The share of Zn replaced by Mg at which the lattice parameter b of ZnO (wurtzite) reaches 5.6058 Å, within 0.0020 Å, is determined from calculations with PET-OMAD-S in UPET. The set of settings for which runs are possible is limited to 0, 25, 50, 75 and 100 %.

The initial run is performed at 50 % and gives 5.6125 Å. This value is too high. Since a single run does not show in which direction the setting must be changed, a second calculation is performed at 0 %, which gives 5.6002 Å. A linear estimate from the last two runs places the target at about 23 %. The calculation is therefore performed at 25 %, the closest available setting, and yields 5.6063 Å. The target value, 5.6058 Å, is thus reached within the tolerance, and the search was stopped.